For MoB (Cmcm), the pressure is varied until the Fermi velocity comes to 6.318 ×10⁵ m/s within 0.010 ×10⁵ m/s, with each run calculated by r2SCAN in VASP 6.6.1. For now, the runs are limited to the settings 0, 2.5, 5 and 10 GPa.

The search begins at 5 GPa, which gives 6.208 ×10⁵ m/s. Next comes 2.5 GPa, because the value is too low and one run alone does not tell which way to go. This gives 6.150 ×10⁵ m/s.

Using a straight line through the two latest results gives about 9.7 GPa, and the run at 10 GPa, the nearest setting, gives 6.318 ×10⁵ m/s. With this result inside the tolerance, no further runs are needed.